## Maximum zone-centre phonon frequency without LO shift across crystals that contain silicon

Among 14 crystals that contain silicon, I searched for one with a maximum zone-centre phonon frequency without LO shift of 867.8 cm⁻¹, within 20.0 cm⁻¹. The calculations used PET-OMAD-S+D3(BJ) in UPET, one candidate per run.

The mean nearest-neighbour distance of every candidate is already known from earlier calculations. I have listed them below.

| candidate | structure | mean nearest-neighbour distance (Å) |
|---|---|---|
| SiS2 | P6_222 | 2.131 |
| SiGe5N8 | R-3m | 1.894 |
| HfSi5C6 | P3m1 | 1.898 |
| ZrSi5N8 | Pm | 1.745 |
| SiPbP2 | R3m | 2.329 |
| Si5PbC6 | Cm | 1.894 |
| Hf2SiN4 | I-42d | 1.830 |
| ZrSiTe | P4/nmm | 2.755 |
| Si4GeC5 | R3m | 1.885 |
| MgSiN2 | R3m | 1.778 |
| SiC | zinc blende | 1.876 |
| Si3Ge3N8 | R-3m | 1.872 |
| SiSe2 | P6_222 | 2.286 |
| SiGePbN4 | Pm | 1.866 |

Earlier results for crystals that contain silicon show that those with a larger mean nearest-neighbour distance mostly have a lower maximum zone-centre phonon frequency without LO shift. I used that to choose among the candidates.

1. The first candidate is SiPbP2. Its maximum zone-centre phonon frequency without LO shift comes out as 521.0 cm⁻¹.
2. This falls short. SiGe5N8 has a smaller mean nearest-neighbour distance, 1.894 Å, so I tried it next. It gives 869.1 cm⁻¹.

That settles it, after two runs in total.